The task: find the pressure at which MgTa2O6 (P4_2/mnm) has a static permittivity of 27.2, within 0.2. We use PBEsol in VASP for each run. Pick from 0, 4, 8, 12 and 16 GPa. Those are the only settings we can run.

We start at 16 GPa. The result is 25.6. Since the first setting was at the end of the list and gave a value that is too low, the remaining settings all lie on one side. We take 8 GPa. The result is 27.1. The search ends here, after two runs, since this result meets the target within the tolerance.